In this example we had 12 sheets that contain selenium and wanted to find one with a band gap of 0.93 eV, within 0.04 eV. We calculated the band gap with PBEsol+D3(BJ) in GPAW, one candidate at a time. The following table shows the mean nearest-neighbour distance for each candidate, taken from earlier calculations.

```
candidate                             form  mean nearest-neighbour distance (Å)
Sn3Se2S4                      single layer                                2.584
Al2SeS                            2 layers                                2.370
In2TeSe                       single layer                                2.709
AlGaTeSe                      single layer                                2.503
SbAsTe2Se                     single layer                                2.811
Ga2TeSe      turned 180°, Se over a hollow                                2.489
Sn3TeSeS4                     single layer                                2.604
BiSbTe2Se                     single layer                                2.936
SnPbSe2                       single layer                                2.736
HgSnSe2                       single layer                                2.657
GaSe                          single layer                                2.442
AlGa5Te3Se3                   single layer                                2.495
```

Among sheets that contain selenium, a larger mean nearest-neighbour distance had mostly gone together with a smaller band gap in earlier results. This pattern helped us decide which candidate to try.

The search started with Sn3Se2S4. The calculation gave 1.23 eV. The result was above the target. We therefore picked HgSnSe2, with a larger mean nearest-neighbour distance of 2.657 Å, and got 0.33 eV. The last two results defined a straight line, which met the target at a mean nearest-neighbour distance of about 2.608 Å. We chose Sn3TeSeS4 (2.604 Å) as the closest match and obtained 0.93 eV. Sn3TeSeS4 met the target with 0.93 eV. This took three runs in total.